**On the volume per atom of crystals of space group Imma and the choice of a crystal with a set value**

Among 11 crystals of space group Imma, a crystal with a volume per atom of 22.403 Å³, within 0.500 Å³, was sought by calculating the volume per atom of one candidate after another with MACE-MPA-0 in MACE 0.3.16.

The table below gives the known mean atomic mass of every candidate.

```json
[
  {"candidate": "Ta2ZnCdO7", "mean atomic mass (u)": 59.2},
  {"candidate": "BaHfTi2O7", "mean atomic mass (u)": 47.6},
  {"candidate": "BaSnS3", "mean atomic mass (u)": 70.4},
  {"candidate": "TiMoN", "mean atomic mass (u)": 52.6},
  {"candidate": "YNiCu", "mean atomic mass (u)": 70.4},
  {"candidate": "TaNbO5", "mean atomic mass (u)": 50.6},
  {"candidate": "WSnS4", "mean atomic mass (u)": 71.8},
  {"candidate": "TaNbSe5", "mean atomic mass (u)": 95.5},
  {"candidate": "CaCeZr2O7", "mean atomic mass (u)": 43.1},
  {"candidate": "LiBiTeO6", "mean atomic mass (u)": 48.8},
  {"candidate": "TaNbS5", "mean atomic mass (u)": 62.0}
]
```

Earlier results for crystals of space group Imma show that those with a higher mean atomic mass mostly have a larger volume per atom, and this trend guided the choice.

Starting with BaHfTi2O7, the calculation gives a volume per atom of 12.643 Å³. The value being too low, the search turns to WSnS4, which has a higher mean atomic mass (71.8 u). Its calculated value is 22.194 Å³. This crystal is therefore the one that was sought, and the search ended there.